Finding a crystal with a chosen maximum gap near the Fermi level among silver-doped crystals

This part records a search among 11 silver-doped crystals for a maximum gap near the Fermi level of 1.4 eV, within 0.1 eV. Each candidate was calculated on its own with PBE in the unnamed code.

From earlier calculations I already have the distance to the site's neighbours of every candidate. They are listed here:

<table>
<tr><th>candidate</th><th>crystal structure</th><th>defect</th><th>mean distance to neighbours (Å)</th></tr>
<tr><td>KZnF3</td><td>cubic perovskite</td><td>Ag-doped, cell of 40 atoms</td><td>2.22</td></tr>
<tr><td>CdSnPb4Te6</td><td>P-3m1</td><td>Ag-doped, cell of 36 atoms</td><td>3.11</td></tr>
<tr><td>Si3SnO8</td><td>Immm</td><td>Ag-doped, cell of 48 atoms</td><td>2.05</td></tr>
<tr><td>AlInHgSe2S2</td><td>C2</td><td>Ag-doped, cell of 35 atoms</td><td>2.58</td></tr>
<tr><td>CdSO4</td><td>Pmn2_1</td><td>Ag-doped, cell of 24 atoms</td><td>2.42</td></tr>
<tr><td>Mg2Zn3O5</td><td>Imm2</td><td>Ag-doped, cell of 30 atoms</td><td>2.23</td></tr>
<tr><td>Pb6Te2SeS3</td><td>P2/m</td><td>Ag-doped, cell of 24 atoms</td><td>3.11</td></tr>
<tr><td>TiO2</td><td>P4_2/mnm</td><td>Ag-doped, cell of 48 atoms</td><td>2.08</td></tr>
<tr><td>Zn2SiSnO6</td><td>R3</td><td>Ag-doped, cell of 40 atoms</td><td>2.19</td></tr>
<tr><td>Mg3Zn5O8</td><td>Cm</td><td>Ag-doped, cell of 32 atoms</td><td>2.23</td></tr>
<tr><td>MgZnSe2</td><td>R3m</td><td>Ag-doped, cell of 28 atoms</td><td>2.65</td></tr>
</table>

Among silver-doped crystals, the earlier calculations mostly pair a larger distance to the site's neighbours with a smaller maximum gap near the Fermi level. I applied this rule only to silver-doped crystals when choosing the next candidate. The first candidate was Ag-doped Si3SnO8. Its maximum gap near the Fermi level came out as 2.5 eV. The value lies above the target, so I went on to Ag-doped MgZnSe2, whose distance to the site's neighbours is larger (2.65 Å). It gave 1.4 eV. The value is close enough to 1.4 eV, so this crystal is the one I wanted, found after two runs.